We have been working through 12 crystals of space group I-42m that contain arsenic to find one with a lattice parameter a of 5.5636 Å, within 0.0400 Å, by calculating the lattice parameter a of each candidate in turn with PET-OMat-S in UPET. Below, each candidate appears with its mean atomic mass, which was available from the outset.

```
candidate    mean atomic mass (u)
Na4Zn3HgAs4                    66
Ga3AlAs4                       67
B4AsP3                         26
Al4As3P                        45
Cu3AsSe4                       73
Ga2CdSiAs4                     72
AlFe6AsN2                      46
BeAl2SiAs4                     49
Ag3AsSe4                       89
Ga4As3P                        67
In4SbAsP2                      90
In4As3P                        89
```

Earlier results for crystals of space group I-42m that contain arsenic show that those with a higher mean atomic mass mostly also have a larger lattice parameter a, and this was used to guide the choice of candidates.

The search opened with Ag3AsSe4, which gave 6.0544 Å. That was higher than wanted, so the search continued with Na4Zn3HgAs4, which has a lower mean atomic mass at 66 u. Its result was 6.0482 Å. Since the value lay above the target, the next candidate was AlFe6AsN2, which has a lower mean atomic mass of 46 u, and its calculation returned 5.2468 Å. From a linear estimate based on the last two results we expected the target near a mean atomic mass of 54 u, so we took BeAl2SiAs4, the closest remaining candidate at 49 u, and obtained 5.5477 Å. That matches the target of 5.5636 Å, and the search was complete.